Which of 10 crystals of three elements has a maximum lasting d-shell moment of 0.89 μB, within 0.04 μB? This was determined by calculating the maximum lasting d-shell moment of one candidate at a time in w2dynamics 1.1.5 on the bands of Quantum ESPRESSO 7.5 with PBEsol+DMFT. Geometries were taken from a previous relaxation with r2SCAN. DMFT describes the paramagnet at 600 K.

The following table lists the previously calculated maximum instantaneous d-shell moment of each candidate.

```
candidate  structure  max. instantaneous moment of a d shell (μB)
Zr6Ga2Ni       P-62m                                          1.1
NbSi2C3         P3m1                                          1.6
LaNbS4        I4_1/a                                          1.6
RuSiO4          Cmmm                                          1.7
TiVO4           Pnc2                                          1.5
CdTiO3           R3c                                          1.2
Mo6As5P        P-62m                                          1.7
V2InN       P6_3/mmc                                          1.9
Al2RhIr      Heusler                                          1.1
TiGeO4        I4_1/a                                          1.2
```

Since earlier results for crystals of three elements show that a larger maximum lasting d-shell moment is mostly found together with a larger maximum instantaneous d-shell moment, the candidates were chosen accordingly.

TiGeO4 was calculated first and gives 0.04 μB.

To bring the result up, RuSiO4 was tried, having a larger maximum instantaneous d-shell moment of 1.7 μB. It gives 0.90 μB.

This crystal is thus the one that was sought, found after two runs.